Dependence of the minimum optical phonon frequency of ZrO2 (fluorite) on pressure

Calculations with PBEsol in GPAW 26.7.0 are used to find the pressure at which the minimum optical phonon frequency of ZrO2 (fluorite) is 278.9 cm⁻¹, within 3.0 cm⁻¹. Calculations can be carried out only at 0, 4, 8, 12 and 16 GPa.

At 0 GPa, the first calculation yields 246.7 cm⁻¹. The search began at an extreme of the available settings. The value obtained there was too low, which leaves only settings on one side. Of these, 4 GPa is taken next and gives 263.3 cm⁻¹. A straight line through the last two runs reaches the target at about 7.8 GPa. The nearest available setting, 8 GPa, gives 278.6 cm⁻¹. The result is within the tolerance, so the search is complete after three runs.

The runs described above are listed below in the order in which they were performed.

\begin{tabular}{lr}
\hline
pressure (GPa) & min. optical phonon at Γ (cm⁻¹) \\
\hline
0 & 246.7 \\
4 & 263.3 \\
8 & 278.6 \\
\hline
\end{tabular}